Which of 14 crystals of three elements has an elastic constant C44 of 105.2 GPa, within 3.0 GPa? Candidates are calculated one after another with SevenNet-0 in SevenNet. The volume per atom of each candidate is known from earlier calculations and is listed below.

```
candidate  structure  volume per atom (Å³)
CdPbSe2       P4/mmm                  27.0
AlWN2           P3m1                  11.6
Sc3AlN4         R-3m                  10.7
Ni3PdSi2       P-3m1                  11.9
PdCu3N         Pm-3m                  11.7
In2TeS          R-3m                  27.3
CoNi2Sn6       P-3m1                  20.6
NbSiC2         P-4m2                  12.4
AlCoAg          P3m1                  14.1
Al2SbAs          R3m                  26.6
MgZnS2        P4/mmm                  17.3
Pb3Se2S        P-3m1                  29.1
Ti2TaSi2      P4/mbm                  15.4
TaSiC2         P-4m2                  12.3
```

The choice is guided by a trend seen in earlier results for crystals of three elements: as the volume per atom rises, the elastic constant C44 mostly falls.

For Ni3PdSi2, the first candidate, the elastic constant C44 comes out as 41.5 GPa. The result is too low. AlWN2, whose volume per atom is smaller at 11.6 Å³, follows and gives 22.9 GPa. AlWN2 does not follow the rule of thumb, as its result moved away from the target. The volume per atom thus does not account for everything, and the search is continued. Since the value is too low, Sc3AlN4 is calculated next for its smaller volume per atom of 10.7 Å³. The result is 106.1 GPa. With three runs made in total, this crystal is identified as the one sought.